The goal is an electron affinity of 2.458 eV for AlBN2 (P3m1), within 0.030 eV. We vary the thickness of a film with (11-20) faces and calculate each setting with PBEsol in GPAW 26.7.0. We can run the calculations only at 4.3, 5.7, 7.1 and 8.6 Å.

Starting at 5.7 Å, we obtain 2.773 eV. Since the value is too high and one point gives no direction, we add a run at 8.6 Å, which yields 2.441 eV. The result falls within the tolerance, and we stop after two runs.